This search looks for the share of Zn replaced by Mg that brings the band gap of Zn2SiGeN4 (P2_1) to 4.30 eV (tolerance 0.04 eV). Calculations use HSE06@PBE in GPAW. Before these calculations, all structures had been relaxed with r2SCAN. The available settings are limited to 0, 25, 50, 75 and 100 %, and the answer must be sought among these.

We started at 100 % and got 4.90 eV.

Since the first run already used an extreme setting and its value was too high, the search can only move one way. 50 % is next and gives 4.43 eV.

A straight line through the last two runs hits the target at about 36 %. The nearest available setting is 25 %, which gives 4.32 eV.

Close enough to 4.30 eV, so we're done.